# Finding the number of layers that gives WTe2 (P6_3/mmc) the wanted band gap

The target is a band gap of 0.838 eV for WTe2 (P6_3/mmc), within 0.010 eV, and the setting to be found is the number of layers. All runs use rev-vdW-DF2 in Quantum ESPRESSO. Runs are possible at 1, 2, 3 and 4 layers and at no other setting.

A first run at 3 layers gives 0.887 eV. Since the result is too high and the direction is not known from a single run, we try 4 layers. This gives 0.844 eV. This is within the tolerance, so the search ends here after two runs.